In this exercise, the share of Ba replaced by Sr is varied until the mean nearest-neighbour distance of Ba (bcc) equals 4.158 Å within 0.007 Å. The values are calculated with revPBE using SIESTA. The admissible settings for a run are 0, 25, 50, 75 and 100 %. No other values can be treated.

The first run, at 50 %, gives 4.173 Å. This value is too high. One run alone cannot show which way to go, so we next calculate at 75 %, with the result 4.138 Å. The search ends without a suitable setting. The results for 50 % and 75 %, which are adjacent settings, lie on either side of 4.158 Å, yet neither is within the tolerance. Of the two, 50 % comes closest, giving 4.173 Å. Interpolating linearly between them, one would reach the target at about 61 %.